# Screening of crystals of space group Pmc2_1 for minimum direct gap

The aim is to find, among 10 crystals of space group Pmc2_1, one with a minimum direct gap of 2.6 eV to within 0.2 eV. Candidates are calculated one after another using HSE06@PBE in GPAW. For the relaxation of the structures, which was done first, PBE was used. Known values of the mean atomic mass for all candidates appear in the table below.

```
candidate  mean atomic mass (u)
TaGaO4                    52.44
MgZnGe2O6                 33.09
MgZnSi2O6                 24.18
GaInAsP                   72.61
TaNbO5                    50.55
MgZnSn2O6                 42.31
LiHO                       7.98
MgHf2ZnO6                 54.27
MgZnSe2                   61.91
ZnCdTe2                  108.25
```

For crystals of space group Pmc2_1, earlier results indicate that the minimum direct gap is mostly smaller where the mean atomic mass is higher. This trend guides the choice.

For the first candidate, MgHf2ZnO6, the minimum direct gap comes out as 5.2 eV. Because the last result is too high, GaInAsP is chosen next for its higher mean atomic mass, 72.61 u. It yields 1.0 eV. Joining the last two results by a straight line gives a mean atomic mass of roughly 65.62 u for the target. With a mean atomic mass of 61.91 u, MgZnSe2 is the closest of those left, and its result is 2.7 eV. With this value inside the tolerance, the search is complete after three runs.